Search over share of Ga replaced by Al for a chosen density in Nb3Ga3N8 (Pm)

The question is which share of Ga replaced by Al gives Nb3Ga3N8 (Pm) a density of 4.400 g/cm³, within 0.050 g/cm³. It is answered by calculations with SevenNet-l3i5, carried out in SevenNet 0.13.0. Calculations are available only at the following settings: 0, 33.3, 66.7 and 100 %.

The first setting tried is 33.3 %, and the value there is 4.672 g/cm³. This is too high, and one run does not show which way to move, so a second run is made at 0 %. It gives 5.012 g/cm³. A linear estimate from the last two runs puts the target at about 60 %. The closest setting available is 66.7 %, and it gives 4.376 g/cm³. As this falls within the tolerance, the search is complete.

The complete record of these runs follows, arranged in the order in which they were performed.

```
share replaced (%),density (g/cm³)
33.3,4.672
0,5.012
66.7,4.376
```